Density target across crystals of space group R3

Search across 13 crystals of space group R3. Target density: 7.11 g/cm³ ± 0.10 g/cm³. Each candidate is run with PBEsol in VASP 6.6.1. Available beforehand: mean atomic mass for every candidate.

```
candidate    mean atomic mass (u)
Sc2GaInS6                    46.7
LaLuScAlO6                   48.2
LaScTiBiO6                   53.7
SrCdSn2O6                    53.3
V2CuHO6                      26.2
Mn3FeSi4                     41.6
LuYAl2O6                     41.4
CuPdSn2                     101.8
YIn3O6                       52.9
Na4I3BrO12                   37.2
Cd2Ge2N3Cl3                  51.8
V2AlGaO6                     29.5
Li2TaOsSe6                   85.9
```

Guide for the selection: in earlier results for crystals of space group R3, mean atomic masses and densities mostly rise together.

First candidate: V2AlGaO6. Density: 5.14 g/cm³.

This lies below the target. A crystal with a higher mean atomic mass is tried next: LaScTiBiO6, at 53.7 u. The result is 7.13 g/cm³.

The result is close enough to 7.11 g/cm³, so this crystal is the one. Search finished.